Problem: 11 films that contain lead are candidates for an ionisation energy of 4.501 eV, within 0.090 eV. We calculate them one by one with PBEsol in GPAW.

Below, band gap for each candidate, taken from earlier calculations.

```
candidate         crystal structure    film  band gap (eV)
CdPbSeS(11-20)                  R3m   8.3 Å            1.6
Pb4Se3S(110)                 P4/mmm  15.1 Å            0.6
Sn2PbSe2S(10-10)              P-3m1  10.9 Å            0.2
Pb3SeS2(010)                   Immm  12.0 Å            1.0
PbSe(110)                 rock salt   4.3 Å            1.5
CdPb2SeS2(10-10)              P-3m1  10.7 Å            0.5
Ca2PbF6(10-10)                P-3m1  10.3 Å            4.6
PbCl2(110)                 fluorite   4.9 Å            3.6
SnPbSeS(11-20)                  R3m  12.6 Å            1.1
Sn2PbSe3(11-20)               P-3m1   4.2 Å            1.2
MgPbO2(100)                  P4/nmm   6.0 Å            1.6
```

For films that contain lead, earlier results show that those with a larger band gap mostly have a higher ionisation energy, so the choice follows band gap.

First, MgPbO2(100). Its ionisation energy comes out as 4.708 eV. Since the value is too high, Sn2PbSe3(11-20) follows, its band gap being smaller at 1.2 eV. It yields 4.723 eV. With Sn2PbSe3(11-20), the result departs from the target despite the rule of thumb. Band gap is therefore not everything, and we proceed. To bring the value down, we choose a smaller band gap. Pb3SeS2(010) has 1.0 eV and gives 4.441 eV. Its value matches 4.501 eV within the tolerance, so this is the crystal looked for.